Target: elastic constant C11 of 113 GPa, within 2 GPa, among 8 crystals of space group I-42d that contain phosphorus. Method r2SCAN, program VASP, one candidate per run.

Values of formation energy for the candidates are known from earlier calculations and are given in the following table.

| candidate | formation energy (eV/atom) |
|---|---|
| CdPbP2 | 0.02 |
| CdSiP2 | -0.28 |
| MgPbP2 | -0.22 |
| CdGeP2 | -0.16 |
| CdSnP2 | -0.17 |
| MgSiP2 | -0.53 |
| CuPN2 | -0.33 |
| MgGeP2 | -0.40 |

Previous results show that, for crystals of space group I-42d that contain phosphorus, the formation energies and elastic constants C11 mostly move in opposite directions: a higher formation energy goes with a lower elastic constant C11. The choice was made accordingly.

The first candidate is CuPN2. Its elastic constant C11 comes out as 320 GPa.

This is too high, so a crystal with a higher formation energy is taken next: CdPbP2, with 0.02 eV/atom. It gives 78 GPa.

The value falls short of the target. A lower formation energy is chosen, that of CdGeP2 (-0.16 eV/atom), giving 113 GPa.

This crystal is the one sought, and the search ends here.